The task is to find the biaxial strain in the (11-20) plane at which TiSiC2 (P3m1) has a maximum zone-centre phonon frequency without LO shift of 726 cm⁻¹, within 1 cm⁻¹. Each trial is a PBEsol calculation in GPAW. It should be borne in mind that the computations are limited to -0.8, 0, +0.8 and +1.6 %.

A first calculation at +0.8 % yields 714 cm⁻¹. This is too low, and a single run cannot tell us which way to go, so a second run is made at 0 %. It gives 720 cm⁻¹. From a linear estimate, about -0.80 % should hit the target. The closest available setting is -0.8 %, and its result is 726 cm⁻¹. This is within the tolerance, so the search stops here.